This search aimed to find, among 10 crystals of space group Imm2, one whose band gap came within 0.100 eV of 4.693 eV. Each candidate was calculated in turn with HSEsol using the unnamed code. These calculations were based on structures that had earlier been relaxed with r2SCAN. The search made use of the mean atomic mass, known for every candidate, as listed in the following table.

| candidate | mean atomic mass (u) |
|---|---|
| TaPd3Rh5 | 113 |
| Y2Sc2Ga2InN7 | 44 |
| Pd3Rh5Mo | 103 |
| In3SbP2 | 88 |
| NaLiC2 | 13 |
| Mg2Zn2CdSe5 | 69 |
| In3AsP2 | 80 |
| Mg2Zn2CdTe5 | 93 |
| Mg2Zn2CdO5 | 37 |
| Mg2Zn2CdS5 | 45 |

For crystals of space group Imm2, a higher mean atomic mass had mostly coincided with a smaller band gap in earlier results, so candidates were selected with this in mind.

1. The search began with In3SbP2, which gave 0.498 eV.
2. The value fell short of the target, and NaLiC2, whose mean atomic mass of 13 u was lower, was calculated next. It gave 4.677 eV.

It was thus the crystal the search had aimed at, and no further candidates were examined.